To establish the strain along [100] under uniaxial stress that gives Si3SnC4 (Amm2) a uniaxial stress of −6.10 GPa (tolerance 0.60 GPa), a series of PBEsol calculations was performed with VASP 6.6.1. Runs are available at -1.6, -0.8, +0.8 and +1.6 % and at no other settings.

The first calculation, at +0.8 %, gave 2.90 GPa. It is known that more stretching needs more tensile stress. With the current value too high, the search moved to −1.6 %, where the result was −6.21 GPa. The result is within the tolerance, and no further runs were needed. In total the search took two runs. By interpolation, the precise value of −6.10 GPa corresponds to about −1.571 %.